**Finding a crystal with a set mean nearest-neighbour distance among crystals that contain platinum**

The task is to find, among 13 crystals that contain platinum, a crystal whose mean nearest-neighbour distance is 2.5850 Å to within 0.0070 Å. Each candidate is calculated separately using LAMMPS with EAM. The mean atomic mass of each candidate is already known and is listed below.

| candidate | mean atomic mass (u) |
|---|---|
| CoNi12PdPt2 (Fmm2) | 78.74 |
| CoCu2Pt3 (P3m1) | 128.54 |
| FePd4Pt3 (I4/mmm) | 133.35 |
| CoCu5Pt (Cm) | 81.68 |
| NiCu3Pt (P3m1) | 88.88 |
| Ni6PdPt (P4/mmm) | 81.71 |
| CoNi5CuPt (I2_12_12_1) | 76.38 |
| Co3Ni3Pt2 (P-4m2) | 92.88 |
| Fe7CoNi5Pt (P4mm) | 67.03 |
| Co2Ni2Pt (R3m) | 86.07 |
| NiCu3Pt2 (Cm) | 106.58 |
| FePt2Mo (P4/mmm) | 135.49 |
| Co2NiCuPt2 (Pmm2) | 105.04 |

To choose the next candidate, I relied on earlier results for crystals that contain platinum: in these, a higher mean atomic mass mostly comes with a larger mean nearest-neighbour distance.

Starting with CoCu5Pt, I get 2.5090 Å for the mean nearest-neighbour distance. Since the result is too low, I moved to NiCu3Pt2, whose mean atomic mass is higher at 106.58 u. The result is 2.5289 Å. The value is below the target. I therefore chose CoCu2Pt3, with its higher mean atomic mass of 128.54 u, and got 2.5816 Å. This crystal is the one that matches the target of 2.5850 Å, so the search is complete.